The aim was to find the biaxial strain in the (0001) plane that brings the maximum zone-centre phonon frequency without LO shift of Al2SbAs (R3m) to 367.7 cm⁻¹, within 0.6 cm⁻¹. The calculations used LDA in VASP 6.6.1. The calculations are limited to -1.5, -0.75, 0, +0.75 and +1.5 %.

At 0 %, the first calculation gave 361.0 cm⁻¹.
The result fell short of the target. A second run at +1.5 % was needed to see which way to move, and it gave 355.3 cm⁻¹.
A linear estimate from the last two runs places the target near −1.76 %. We used the nearest available setting, −1.5 %, and obtained 367.5 cm⁻¹.
This meets the tolerance. In total, the search required three runs.